Finding a crystal with a wanted transverse speed of sound among crystals that contain manganese

Which of 12 crystals that contain manganese has a transverse speed of sound of 1.89 km/s, within 0.05 km/s? We compute the transverse speed of sound one candidate at a time with SevenNet-0 in SevenNet. The table lists the volume per atom of each candidate, taken from earlier calculations.

```
candidate            volume per atom (Å³)
VMnAlCo (F-43m)                    12.162
MnFe2NiPt2 (P4/mmm)                12.377
MnFeNiPd (P4mm)                    13.040
Mn3CdGe2 (P6/mmm)                  16.543
SrMnTeO6 (P312)                    14.034
MnCo2Ni (P3m1)                     10.585
MnFe6 (C2/m)                       11.185
Mn5In6Co (Immm)                    19.463
MnFeCo3Ni3 (P-4m2)                 10.954
MnCo3 (P-6m2)                      10.355
MnCo2Pd5 (Cmmm)                    14.284
MnFe2CoB2 (Cm)                      8.888
```

For crystals that contain manganese, earlier results mostly pair a larger volume per atom with a lower transverse speed of sound, and this guides the search. We start with MnFe2CoB2, which gives 3.44 km/s. Since the value is too high, we pick Mn3CdGe2 with its larger volume per atom (16.543 Å³) and obtain 2.40 km/s. Too high. Next is Mn5In6Co, with the larger volume per atom of 19.463 Å³, giving 1.91 km/s. That matches 1.89 km/s within tolerance, and this crystal is the one looked for, found after three runs.